The search described here concerns the biaxial strain in its plane at which the mean nearest-neighbour distance of ZrSnSe4 (single layer) attains 2.6746 Å, allowing a deviation of 0.0010 Å. It relies on calculations with PBEsol, run in the unnamed plane-wave code. Only the settings -2.4, -1.2, 0, +1.2 and +2.4 % are accessible to calculation.

At −2.4 %, the first run produces a value of 2.6681 Å. It is known that stretching a crystal usually moves its atoms apart. As the value at this stage is too low, the search proceeds to −1.2 %, which gives 2.6751 Å. The result is therefore close enough to the target of 2.6746 Å, and the search ends after two runs. An interpolation between the runs indicates that exactly 2.6746 Å corresponds to about −1.29 %.